**Screening crystals that contain tantalum by volume per atom**

Among 8 crystals that contain tantalum, we look for one whose volume per atom is 13.628 Å³, to within 0.200 Å³. Each candidate is calculated in turn with MACE-MPA-0, using MACE.

What we know in advance is the mean atomic mass of each candidate, shown in the table below.

```
candidate             mean atomic mass (u)
TaGe (P6_3/mmc)                        127
TaAl3Rh2 (P4mm)                         78
SrLi2TaNbO7 (P4/mmm)                    41
TaNb4VN6 (P-6)                          57
Ta2Ga3Ag3 (P-4m2)                      112
Ta5Al2C3 (R-3m)                         99
Ba2CaTa3O9 (P4/mmm)                     67
Hf2TiTaO8 (P-4m2)                       59
```

The choice is guided by what earlier results show for crystals that contain tantalum: a higher mean atomic mass usually comes with a larger volume per atom.

First we calculate TaAl3Rh2, which gives 14.631 Å³. To bring the value down, we move to a lower mean atomic mass and take Ba2CaTa3O9, at 67 u. The calculation gives 13.729 Å³. This crystal is therefore the one we were looking for.